**Finding the biaxial strain in the (001) plane at which Ni3Sn4 (C2/m) reaches a target density**

To answer at which biaxial strain in the (001) plane the density of Ni3Sn4 (C2/m) reaches 8.372 g/cm³ within 0.007 g/cm³, runs with PBE in VASP are carried out. Within this work, runs are possible at 0, +0.5, +1 and +1.5 % and at no other settings.

At 0 %, the first run yields 8.415 g/cm³. It is known that stretching a crystal usually lowers its density. With the present value too high, the next run therefore uses +1 %, which yields 8.321 g/cm³. From a straight line through the last two points, about +0.46 % should reach the target. Running at the nearest setting, +0.5 %, gives 8.368 g/cm³. With this value inside the tolerance, the search is complete after three runs.

Gathered here, in order of execution, are all the runs discussed in the preceding paragraphs.

```
strain (%)  density (g/cm³)
0                     8.415
1                     8.321
0.5                   8.368
```